The task is to find which of 12 point defects in crystals that contain molybdenum has a change in volume per atom of −1.08 %, within 0.20 %. We calculate the change in volume per atom one candidate at a time with PBE+D3(BJ) in VASP 6.6.1.

Earlier calculations give the distance to the site's neighbours of each candidate, as listed below.

<table>
<tr><th>candidate</th><th>crystal structure</th><th>defect</th><th>mean distance to neighbours (Å)</th></tr>
<tr><td>MoS2</td><td>P6_3/mmc</td><td>Bi-doped, +3.6% biaxial strain in the (0001) plane, cell of 24 atoms</td><td>2.862</td></tr>
<tr><td>VMoSeS3</td><td>P3m1</td><td>Bi-doped, cell of 24 atoms</td><td>2.632</td></tr>
<tr><td>Mo4Te4Se3S</td><td>P3m1</td><td>Bi-doped, cell of 36 atoms</td><td>2.889</td></tr>
<tr><td>TaMoSe3S</td><td>P3m1</td><td>P-doped, cell of 24 atoms</td><td>2.442</td></tr>
<tr><td>TaMoSe2S2</td><td>P-6m2</td><td>V-doped, cell of 24 atoms</td><td>2.482</td></tr>
<tr><td>W2Mo2Se5S3</td><td>P3m1</td><td>Bi-doped, cell of 36 atoms</td><td>2.795</td></tr>
<tr><td>ReMoSn2S8</td><td>Pmm2</td><td>Bi-doped, cell of 24 atoms</td><td>2.737</td></tr>
<tr><td>Mo3SeS5</td><td>Cm</td><td>6.67% Cl</td><td>2.493</td></tr>
<tr><td>W3MoSeS7</td><td>P3m1</td><td>14.3% Sb</td><td>2.885</td></tr>
<tr><td>MoSe2</td><td>P6_3/mmc</td><td>Cl-doped, cell of 24 atoms</td><td>2.495</td></tr>
<tr><td>NbMoSe4</td><td>P-6m2</td><td>6.25% As</td><td>2.580</td></tr>
<tr><td>WMoTe2S2</td><td>Pm</td><td>25% Sb</td><td>2.734</td></tr>
</table>

Within point defects in crystals that contain molybdenum, a larger distance to the site's neighbours mostly means a larger change in volume per atom, as earlier results show. This trend steers the selection. The search begins with W3MoSeS7 with 14.3% Sb. Its change in volume per atom comes out at 3.07 %. Above target. Next comes NbMoSe4 with 6.25% As, with a smaller distance to the site's neighbours (2.580 Å), and the result is −1.13 %. The result lies within the tolerance, so this is the crystal we look for, found after two runs.